### Screening crystals that contain platinum by Young's modulus

Target: a Young's modulus of 82.04 GPa, within 5.00 GPa. Candidates: 13 crystals that contain platinum. Method: SevenNet-l3i5 in SevenNet 0.13.0, one calculation per candidate.

Each candidate's volume per atom is available from earlier work, summarised here:

```
candidate           volume per atom (Å³)
Ni3PtSi2Sn2 (Pm)                  15.236
Fe2CoPt (P4/mmm)                  12.454
NiPt3Si2Ge2 (Pm)                  15.253
MnFe2Ni5Pt4 (Pmmm)                12.970
Al4Co3Pt (P4/mmm)                 12.333
Zr4CoPt3Si4 (Pm)                  16.212
BaPt4O8 (R-3m)                    16.537
HfPtSi (Pnma)                     16.287
Mn2Ni5Pt (P4/mmm)                 12.032
PdPt2Si3 (P4mm)                   14.789
PdPtGe2 (Pmn2_1)                  16.814
MnFe2Co5Pt4 (Pmmm)                12.674
PtSi5SnC5 (P3m1)                  12.643
```

Among crystals that contain platinum, a larger volume per atom has mostly gone with a lower Young's modulus in earlier results. That is used here to pick candidates. First up is Ni3PtSi2Sn2, which gives 88.26 GPa. Too high, so the next pick has a larger volume per atom. That is Zr4CoPt3Si4, at 16.212 Å³, and it comes out at 163.82 GPa. The result for Zr4CoPt3Si4 moved away from the target, against the rule of thumb, so volume per atom is not all that counts. The search goes on. Being above the target, this result points to a larger volume per atom. PdPtGe2, with 16.814 Å³, was therefore calculated next and gives 69.53 GPa. Using a linear estimate, a volume per atom of about 16.734 Å³ should hit the target. The best match left is BaPt4O8, with 16.537 Å³, and its result is 83.64 GPa. That matches 82.04 GPa closely enough, so this crystal is the one.